At what biaxial strain in the (0001) plane does the in-plane stress of CoMo (R-3m) come to 7.1 GPa, within a tolerance of 0.8 GPa? Calculations with PBE in the unnamed code are used to find out. Calculations for this entry are available only at -1.5, -0.75, +0.75 and +1.5 %.

The first run, at -1.5 %, gives -8.3 GPa. So far the result is too low. It is known that more stretching needs more tensile stress, so -0.75 % is the natural next step, and it gives -4.0 GPa. A linear estimate from the last two results puts the target near +1.19 %, so the next run is at +1.5 %, the closest setting available, and gives 7.0 GPa. The result lies within the allowed deviation from the target, so the search ends after three runs.

All runs from the steps above are collected in the table below, kept in the order in which they were done.

| strain (%) | in-plane stress (GPa) |
|---|---|
| -1.5 | -8.3 |
| -0.75 | -4.0 |
| 1.5 | 7.0 |